### B2AsN (P-4m2): finding the strain along [001] under uniaxial stress that gives the wanted mean nearest-neighbour distance

This report tracks a search: we vary the strain along [001] under uniaxial stress for B2AsN (P-4m2) until its mean nearest-neighbour distance reaches 1.788 Å within 0.001 Å, calculating with r2SCAN in VASP 6.6.1. At present the workflow accepts just the settings -1.6, -0.8, 0, +0.8 and +1.6 %.

Our first run uses 0 % and returns 1.783 Å. The result so far is too low. Since stretching a crystal usually moves its atoms apart, the search moves to +0.8 %, which gives 1.786 Å. By a linear estimate, the target lies at about +1.33 %. The run at +1.6 %, the nearest available setting, gives 1.788 Å. The result matches 1.788 Å within the tolerance, and the search stops after three runs.